## Searching crystals that contain silicon for a wanted mean nearest-neighbour distance

We search 15 crystals that contain silicon for a mean nearest-neighbour distance of 2.6464 Å, within 0.0300 Å. Each candidate needs its own calculation. These use PET-MAD-S 1.6 in UPET 0.3.1.

Each candidate comes with a known mean atomic mass. Here are the values.

| candidate | structure | mean atomic mass (u) |
|---|---|---|
| Pd3PtSi4 | Pm | 78 |
| Hf3W4Si5 | Cm | 118 |
| TiIrSi | Pnma | 89 |
| CoSi | P2_13 | 44 |
| La3Ni4Si4 | Immm | 69 |
| La2Pd3IrSi4 | P4mm | 90 |
| ZnW6SiSe6 | P-6 | 119 |
| Ba3Al3SiGe2 | R32 | 74 |
| Si2Sn | Imma | 58 |
| ZrTiSiGe | P2_1/m | 60 |
| Si2GePb3N8 | Pm | 62 |
| TiTa2VSi8 | Cm | 57 |
| NiPtSiGe | P2_1/m | 89 |
| Ru4SiSn3 | R3 | 99 |
| Si5Ge2C3 | R3m | 32 |

For crystals that contain silicon, earlier results link two properties. A higher mean atomic mass mostly comes with a larger mean nearest-neighbour distance. We pick candidates with this in mind.

We start with ZrTiSiGe. The result is 2.5748 Å. The result is below the target. The next candidate should have a higher mean atomic mass. We take La3Ni4Si4, whose mean atomic mass is 69 u. It gives 2.5645 Å. Here the rule of thumb does not hold. The result for La3Ni4Si4 went the wrong way. The mean atomic mass is not the only thing that counts. We try further candidates. We are below the target. Next is Pd3PtSi4, with a higher mean atomic mass of 78 u. Its result is 2.4361 Å. The value for Pd3PtSi4 is further from the target than before. The mean atomic mass alone does not decide the outcome. We keep searching. We are below the target. Next is Ru4SiSn3, with a higher mean atomic mass of 99 u. Its result is 2.5076 Å. This is too low. So we pick a crystal with a higher mean atomic mass: Hf3W4Si5, with 118 u. It gives 2.5257 Å. The last result is too low. We therefore try ZnW6SiSe6, whose mean atomic mass of 119 u is higher. This gives 2.6586 Å. The value agrees with 2.6464 Å within the tolerance. So this crystal is the one we wanted.